**How the thickness of a film with (100) faces must be set to reach the wanted band gap in MgCd2Se3 (I-4m2)**

We seek the thickness of a film with (100) faces at which MgCd2Se3 (I-4m2) has a band gap of 2.989 eV (tolerance 0.030 eV). The band gap is calculated with HSE06@PBE, using GPAW. The crystal structures had previously been relaxed with PBEsol. Calculations can only be run at the following settings: 4.3, 6.4, 8.6 and 10.7 Å.

The first run, at 10.7 Å, gives 2.455 eV.

Since the first run was already at an end of the range and came out too low, all remaining settings lie on one side. 8.6 Å is next and gives 2.568 eV.

Since the last step did not go far enough, 6.4 Å is tried next, giving 2.599 eV.

The last step went the right way but not far enough, so we go on to 4.3 Å. It gives 2.989 eV.

Result: 4.3 Å gives 2.989 eV, which meets the target. Four runs were needed in all.